The goal is a volume per atom of 8.43 Å³ for V4CN3 (Pm-3m), with a tolerance of 0.01 Å³, and the setting we vary is the strain along [001] under uniaxial stress. Each run is a GFN1-xTB calculation in tblite. We can only run the calculation at a fixed set of settings, namely -3.6, -2.4, -1.2 and 0 %.

Our first setting is -2.4 %, and it gives 8.33 Å³. The current value is too low. It is known that stretching a crystal usually gives it more volume. Following that, the next setting is -1.2 %, with a result of 8.38 Å³. A straight line through the last two results hits the target at roughly 0.0 %. The nearest setting to that is 0 %, which gives 8.43 Å³. Since this is within the tolerance of the target value, there is no need for another run.